# The density of crystals that contain cobalt and a search for a target value

We look for a density of 8.647 g/cm³, within 0.300 g/cm³, among 13 crystals that contain cobalt. The density is calculated with SevenNet-0 in SevenNet 0.13.0, one candidate at a time. The table below gives the known mean atomic mass of each candidate.

```
candidate             mean atomic mass (u)
Co3IrMo4 (Pmm2)                       94.1
Al5Co2Rh3 (C2/m)                      56.2
MnFeCo4Ni2 (P3m1)                     58.0
Nb3Co (Pm-3n)                         84.4
FeCoNi2 (Pmmm)                        58.0
Al3CoIr2 (C2/m)                       87.4
FeCoF4 (Cmmm)                         31.8
Ti4Co3Ni5Sn4 (P-43m)                  71.0
TiAlCoRu (F-43m)                      58.7
VMnAlCo (F-43m)                       47.9
Al5Co2Ru3 (P2/m)                      55.6
Y2Al8Co (P4/mmm)                      41.1
EuCo2Ge2 (I4/mmm)                     83.0
```

Among crystals that contain cobalt, a higher mean atomic mass mostly goes with a higher density, according to earlier results. That helps us pick the next candidate.

First candidate: Al5Co2Ru3. Its density is 7.143 g/cm³.

Too low. The next candidate should have a higher mean atomic mass. We choose Ti4Co3Ni5Sn4, whose mean atomic mass is 71.0 u, and get 8.310 g/cm³.

The result is too low. We move to a higher mean atomic mass and take EuCo2Ge2 (83.0 u). It gives 8.175 g/cm³.

The rule of thumb fails for EuCo2Ge2. Its result is further from the target. Other things matter besides the mean atomic mass. We go on. We are below the target. So we look for a higher mean atomic mass. Nb3Co, at 84.4 u, gives 8.568 g/cm³.

That is close enough to 8.647 g/cm³. This crystal is the one we wanted.